## Finding the biaxial strain in the (11-20) plane that gives SiC (wurtzite) the wanted strain normal to the plane

At which biaxial strain in the (11-20) plane does the strain normal to the plane of SiC (wurtzite) come to -0.426 %, within 0.050 %? We answer this with calculations using PBEsol in GPAW 26.7.0. Only the settings -2, -1, +1 and +2 % were available for the calculations.

We start at -2 %, which gives 0.790 %. The value so far is too high. Since a crystal that is stretched in a plane usually gets thinner across it, the next setting should lie on the side that corrects this, so we try +1 %, which gives -0.320 %. The direction was right, the step too small. At +2 %, further on, the result is -0.595 %. Neither +1 % nor +2 % brings the result within the tolerance, although the target of -0.426 % lies between the two, and no setting sits between them. The best we can do is +1 %, which gives -0.320 %. Drawing a straight line between the two results, the target would be reached at about +1.4 %.